## LaTaCd2N4 (I-4m2): pressure required for a given lattice parameter a

For LaTaCd2N4 (I-4m2), the lattice parameter a is to be brought to 4.487 Å, within 0.002 Å, by choice of pressure. Each run is a calculation with MACE-MPA-0 in MACE. Runs can be carried out at 0, 3, 6 and 12 GPa and at no other setting.

The search begins at 3 GPa, where the value is 4.522 Å. The last result is too high, and pressure usually shortens the lattice parameters. Accordingly, 12 GPa is tried next. It yields 4.488 Å. This meets the target 4.487 Å within the tolerance. The search ends, having taken two runs.